### Tuning the Fermi velocity of NiMoP2 (P-3m1) by biaxial strain in the (0001) plane

Calculations with PBEsol in VASP 6.6.1 are used to find at which biaxial strain in the (0001) plane the Fermi velocity of NiMoP2 (P-3m1) equals 4.52 ×10⁵ m/s, within 0.02 ×10⁵ m/s. Calculations are available only at -1.6, -0.8, 0, +0.8 and +1.6 %.

A first run at 0 % yields 4.75 ×10⁵ m/s.

The value is too high, and a single run does not tell which direction to take, so a second run follows at −1.6 %, giving 4.87 ×10⁵ m/s.

Going the other way, the next run is at +1.6 %, which gives 4.53 ×10⁵ m/s.

The result is within the tolerance, and with that the search is complete after three runs.